## Hunting through films that contain vanadium for a target surface energy

I had 12 films that contain vanadium and wanted one with a surface energy of 3.6 J/m², give or take 0.1 J/m². Using PBEsol in the unnamed plane-wave code, I calculated the surface energy for one candidate after another.

Earlier calculations already give the mean nearest-neighbour distance of each candidate, and I have collected them in the table below.

```
candidate	crystal structure	film	mean nearest-neighbour distance (Å)
VB2(10-11)	P6/mmm	3.9 Å	1.846
V2N3(10-10)	P-3m1	7.2 Å	1.684
VCo2Sn(110)	Heusler	8.4 Å	2.385
V4W3(001)	I4/mmm	10.6 Å	2.558
CaVO3(100)	Pnma	5.3 Å	1.900
VNiPt(110)	Pmmm	6.4 Å	2.494
ZrVC2(10-10)	R-3m	5.4 Å	1.986
VW3(010)	Cmmm	6.7 Å	2.635
VIr3(111)	Cu3Au type	8.8 Å	2.544
V8Au(101)	I4/mmm	8.7 Å	2.415
V2In(110)	I4/mmm	11.2 Å	2.503
TaNbVWO8(100)	Imm2	10.0 Å	1.902
```

In earlier results for films that contain vanadium, a larger mean nearest-neighbour distance is mostly paired with a higher surface energy. I used that pattern to decide which candidate to try. The search opens with V8Au(101), whose surface energy turns out to be 2.8 J/m². The result is below the target, so I picked VW3(010), whose mean nearest-neighbour distance is larger at 2.635 Å. It gives 3.6 J/m². With this, the search is over: this crystal is the one I was after.